Which of 15 films that contain indium reaches an electron affinity of 4.53 eV, within 0.09 eV? To answer this, I computed the electron affinity of one candidate at a time with PBE in CP2K 2026.2. The band gap of every candidate is known from earlier calculations and is given in the following table.

```
candidate         crystal structure    film  band gap (eV)
AlInP2(11-20)                   R3m   8.1 Å           1.55
GaInAsP(11-20)                  R3m   4.1 Å           1.80
TaInS2O2(100)                  Cmmm   6.8 Å           0.75
InP(10-10)                 wurtzite  14.4 Å           0.83
In5As2P2N(11-20)                R3m   8.3 Å           0.73
In5As4P(11-20)                  R3m   8.7 Å           0.86
KInTe2(101)                  I4/mcm   5.7 Å           1.82
GaIn5P6(10-10)                 P31m  18.7 Å           0.97
AlGaInAs3(11-20)               P3m1   8.3 Å           1.17
GaIn2As2P(100)                I-4m2   8.4 Å           0.90
AlGaIn2Sb4(010)                  Cm  11.4 Å           0.59
Sc3AlIn2N6(100)                C2/m  20.3 Å           1.50
AlInCdO4(11-20)                 R3m   6.7 Å           1.17
Ga4InAs5(11-20)                 R3m   4.1 Å           1.55
GaInAs2(11-20)                  R3m   6.2 Å           0.50
```

The choice of candidates was guided by earlier results for films that contain indium, in which a larger band gap was mostly accompanied by a smaller electron affinity.

The first candidate was GaIn5P6(10-10), for which I obtained an electron affinity of 4.26 eV.

That is too low. Moving to a smaller band gap, I calculated InP(10-10), whose band gap is 0.83 eV, and found 4.46 eV.

This crystal is therefore the one I was looking for.